## Adjusting the biaxial strain in the (0001) plane to reach a target strain normal to the plane in LaGa2 (P6/mmm)

A value of the biaxial strain in the (0001) plane is looked for at which the strain normal to the plane of LaGa2 (P6/mmm) lies within 0.100 % of −0.628 %. The calculations are done in GPAW with PBEsol. The choice of settings is limited, since a run can be set up only at -1.5, -0.75, +0.75 and +1.5 %.

First, the calculation is run at +1.5 %, giving −1.171 %.

So far the result is too low. It is known that a crystal that is stretched in a plane usually gets thinner across it. Accordingly, −0.75 % is tried next, and 0.581 % is obtained.

If a straight line is drawn through the last two results, the target is reached at about +0.80 %. The run is made at the nearest available setting, +0.75 %, and gives −0.583 %.

The required accuracy has been reached, and the search is finished with three runs.